For Ti4MnFeO8 (F-43m), the biaxial strain in the (001) plane is varied until the in-plane stress comes within 0.2 GPa of 0.9 GPa. All runs use SevenNet-0 in SevenNet 0.13.0. No setting other than -2, -1, +1 and +2 % is open for a run.

Starting at +2 % gives a value of 2.2 GPa. The last result was too high. The choice of the next setting follows from the fact that more stretching needs more tensile stress. That setting is +1 %. It yields 1.0 GPa. That is within the allowed distance from 0.9 GPa. The search is complete.